## Dependence of the volume per atom of LuAlGa2O6 (Cm) on biaxial strain in the (001) plane

This section determines the biaxial strain in the (001) plane for which the volume per atom of LuAlGa2O6 (Cm) is 11.28 Å³ within 0.05 Å³. All runs use PBE in VASP 6.6.1. Runs are available at -3, -1.5, 0, +1.5 and +3 % and at no intermediate or further settings.

The first run, at 0 %, gives 11.79 Å³. It is known that stretching a crystal usually gives it more volume. With the current value too high, this points to -1.5 % as the next setting. The run gave 11.54 Å³. From the last two runs, a linear estimate gives roughly -3.1 %. The next run is therefore at -3 %, the nearest possible setting, and gives 11.30 Å³. Since this is close enough to 11.28 Å³, the search is complete.

The runs described above are listed in the following table in order of execution.

| strain (%) | volume per atom (Å³) |
|---|---|
| 0 | 11.79 |
| -1.5 | 11.54 |
| -3 | 11.30 |